**Target minimum direct gap among crystals of space group P3m1**

Goal: a minimum direct gap of 1.45 eV, within 0.06 eV, among 10 crystals of space group P3m1. One candidate per run, calculated with PBE0@PBE in GPAW 26.7.0. Geometries were relaxed with r2SCAN in a preceding step. The mean atomic mass of each candidate is already known:

| candidate | mean atomic mass (u) |
|---|---|
| Pb2SbBr | 154 |
| InAlN2 | 42 |
| MgCdHgS3 | 72 |
| MgZnTeSe | 74 |
| Al3SbAs2 | 59 |
| MgCdHgSe3 | 96 |
| Mg5HgS6 | 43 |
| MgCdHgTe3 | 120 |
| CdPbS2 | 96 |
| CaGaGeH | 46 |

Among crystals of space group P3m1, earlier results show that a higher mean atomic mass mostly goes with a smaller minimum direct gap. This guides the choice of candidates.

Run 1: InAlN2, giving 2.29 eV.

The result lies above the target, so the search moves to a higher mean atomic mass. MgCdHgSe3, at 96 u, gives 1.74 eV.

Linear estimate: mean atomic mass of about 124 u. Nearest remaining candidate: MgCdHgTe3 (120 u), giving 1.65 eV.

Next, with a higher mean atomic mass: Pb2SbBr (154 u), giving 1.33 eV.

After four runs, the search stops with no crystal found. The results and the guiding rule place the required mean atomic mass between 120 u and 154 u. None of the remaining candidates lies there, and the nearest value obtained is 1.33 eV, for Pb2SbBr.